## Determination of the biaxial strain in the (111) plane at which AlAs (zinc blende) attains a specified in-plane stress

Calculations with GFN1-xTB, carried out in tblite 0.8.0, were used to determine the biaxial strain in the (111) plane at which the in-plane stress of AlAs (zinc blende) equals 1.036 GPa within 0.300 GPa. Results exist for the settings -2, -1, +1 and +2 % only. Intermediate settings were not computed.

The run at +2 %, the first of the series, gives 2.375 GPa. As more stretching needs more tensile stress, and the value obtained so far was too high, the search continued with -1 %. The result was -1.354 GPa.

From the last two points, a linear estimate puts the target at roughly +0.9 %. The nearest setting is +1 %, where the result is 1.232 GPa. The result is close enough to 1.036 GPa, so no further runs are needed. The search took three runs.

The following table gives all runs described above, in the order in which they were made.

| strain (%) | in-plane stress (GPa) |
|---|---|
| 2 | 2.375 |
| -1 | -1.354 |
| 1 | 1.232 |